Finding the biaxial strain in the (0001) plane that gives MoS2 (P6_3/mmc) a target effective electron mass

At which biaxial strain in the (0001) plane does the effective electron mass of MoS2 (P6_3/mmc) reach 0.54 mₑ, within 0.01 mₑ? Calculations with PBE+D3(BJ) in VASP 6.6.1 answer this. Calculations can only be carried out at the following settings: -3, -2, -1 and 0 %.

The search begins with a run at -3 %, which gives 0.47 mₑ.

Next comes -1 %, which gives 0.54 mₑ. It is chosen because the first run, made at the extreme setting, gave a value that was too low, so only settings on the opposite side are left to try. This meets the target of 0.54 mₑ within the tolerance, and the search ends.